The question is at which biaxial strain in the (001) plane the band gap of ScTaO4 (Cmmm) comes to 4.815 eV, within 0.005 eV. The runs use PBE0 in VASP 6.6.1. The crystal structures were relaxed beforehand with PBE, a different method. Only the settings -3.6, -2.4, -1.2 and 0 % can be computed.

Start at −1.2 %. The run gives 4.854 eV. This is too high. The direction is not yet known, so a second run is made at 0 %. It gives 4.813 eV.

This is within the tolerance. The search ends. An interpolation between runs gives about −0.06 % for exactly 4.815 eV.